Here's the question. At what strain along [100] under uniaxial stress does the minimum direct gap of ScInN2 (Cm) reach 0.917 eV, within 0.005 eV? We answer it with PBEsol calculations in VASP 6.6.1. We can't pick any setting we like. We can run at -3.6, -2.4, -1.2 and 0 %, and only there.

Let's begin at 0 %. We get 0.886 eV.

The first run used the extreme setting. Its value came out too low. That leaves one direction. We try -1.2 % and get 0.918 eV.

That is within the tolerance. We stop here.

If we interpolate between the runs, we'd hit exactly 0.917 eV at about -1.16 %.